## Search over biaxial strain in the (0001) plane for the volume per atom of NbP (WC type)

Target: volume per atom of 16.32 Å³ for NbP (WC type), within 0.03 Å³. Setting to vary: biaxial strain in the (0001) plane. Calculations with PBE in VASP. We can compute at -1.5, -0.75, 0, +0.75 and +1.5 % and at no other settings.

First calculation at 0 % gives 16.15 Å³. The result is too low. From physics, stretching a crystal usually gives it more volume. So the search goes to +1.5 %. It gives 16.46 Å³. A line through the last two points hits the target near +0.82 %. Closest option is +0.75 %. Got 16.31 Å³. That is within the tolerance. We stop here.